Transverse strain of NiWSe4 (P2/c) as a function of strain along [100] under uniaxial stress

Question: at which strain along [100] under uniaxial stress does the transverse strain of NiWSe4 (P2/c) reach 0.6 %, within 0.1 %? We answer this with SevenNet-l3i5 calculations in SevenNet 0.13.0. Only the settings -1.5, -0.75, +0.75 and +1.5 % are available for runs.

The search begins at −0.75 %, with a result of 0.3 %. So far the result is too low. From physics, a crystal that is stretched in one direction usually shrinks across it. The next setting is chosen on the side this points to. −1.5 % gives 0.6 %. This value is close enough to the target of 0.6 %. The search took two runs.